Strain along [11-20] under uniaxial stress as a control parameter for the density of GaInSb2 (P3m1)

This section determines which strain along [11-20] under uniaxial stress brings the density of GaInSb2 (P3m1) to 5.719 g/cm³ within 0.007 g/cm³, using PBEsol in GPAW 26.7.0. Calculations are available only at -3.6, -2.4, -1.2 and 0 %.

The search starts at 0 %, where the result is 5.665 g/cm³. So far the value is too low. It is known that stretching a crystal usually lowers its density. The next run accordingly used -1.2 % and obtained 5.698 g/cm³. A linear estimate from the last two runs places the target near -2.0 %. The closest setting that can be used is -2.4 %, and it yields 5.734 g/cm³. The search ends without a suitable setting. The target 5.719 g/cm³ lies between the results for the neighbouring settings -2.4 % and -1.2 %, but neither falls within the tolerance. The closest is -2.4 %, with 5.734 g/cm³, and a straight line between the two results reaches the target at about -1.9 %.